Identifying a crystal with a prescribed volume per atom among crystals of space group R3m

Calculations with SevenNet-l3i5 in SevenNet are used to find, among 14 crystals of space group R3m, a crystal with a volume per atom of 17.826 Å³, within 0.700 Å³. The candidates are treated one at a time. Each candidate is listed below together with its mean atomic mass, which is already known.

| candidate | mean atomic mass (u) |
|---|---|
| AlBiO3 | 56.8 |
| Ti3Nb2V2N7 | 37.8 |
| MgSnN2 | 42.8 |
| Al8Sb3AsP4 | 48.7 |
| Ti3Co8W | 66.6 |
| CrCuS2 | 44.9 |
| ZrTaCN | 74.5 |
| LiNbO3 | 29.6 |
| Fe2Co2Ni | 57.6 |
| MgGa2O4 | 32.5 |
| ZnAl2Ga2Pt | 75.6 |
| Cs2SnI3Br3 | 111.7 |
| TiCrNi2Sb2 | 76.8 |
| ZnHgSe2 | 106.0 |

The choice of candidates draws on earlier results for crystals of space group R3m, which indicate that a higher mean atomic mass mostly goes together with a larger volume per atom.

The search begins with AlBiO3, for which the calculation gives 11.488 Å³.

Since the result falls short of the target, the next candidate is chosen with a higher mean atomic mass. This is ZnAl2Ga2Pt, with a mean atomic mass of 75.6 u, and its calculation yields 18.091 Å³.

With this result, the crystal sought has been found, the target of 17.826 Å³ having been met after two runs.